Here 8 crystals of the WC type are checked one at a time for a lattice parameter c of 2.89 Å, to within 0.05 Å, using r2SCAN in GPAW.

The mean atomic mass of every candidate is already known and listed below.

| candidate | mean atomic mass (u) |
|---|---|
| WC | 98 |
| NbC | 52 |
| GaN | 42 |
| MoC | 54 |
| LiPd | 57 |
| HfSe | 129 |
| TaN | 97 |
| AlPt | 111 |

For crystals of the WC type, the mean atomic mass and the lattice parameter c have mostly risen together in earlier results. So we pick candidates with that in mind.

We start with LiPd and get 4.14 Å. The last result sits above the target. Next comes GaN, with its lower mean atomic mass of 42 u, and it gives 2.66 Å. The linear estimate is a mean atomic mass of about 44 u. NbC, whose mean atomic mass is 52 u, comes nearest and gives 2.86 Å. That matches 2.89 Å within the tolerance, so this is our crystal.